### Finding a given band gap within crystals with the fluorite structure

Which of 10 crystals with the fluorite structure has a band gap of 1.1 eV, within 0.2 eV? The band gap is calculated with r2SCAN+rVV10 in VASP, one candidate at a time. The geometries used here were relaxed with r2SCAN in an earlier step.

For guidance, the mean atomic mass of each candidate is given here.

| candidate | mean atomic mass (u) |
|---|---|
| ScH2 | 16 |
| TiH2 | 17 |
| ZrO2 | 41 |
| CoSi2 | 38 |
| ZrSi2 | 49 |
| FeSi2 | 37 |
| HfO2 | 70 |
| TiF2 | 29 |
| TiBr2 | 69 |
| TiCl2 | 40 |

Earlier results for crystals with the fluorite structure show that a higher mean atomic mass mostly goes with a larger band gap. This guides the choice.

1. The search starts with TiCl2, which gives 1.8 eV.
2. The value exceeds the target, which points to a lower mean atomic mass. TiF2, with 29 u, gives 1.1 eV.

This crystal is the one sought, and the search ends.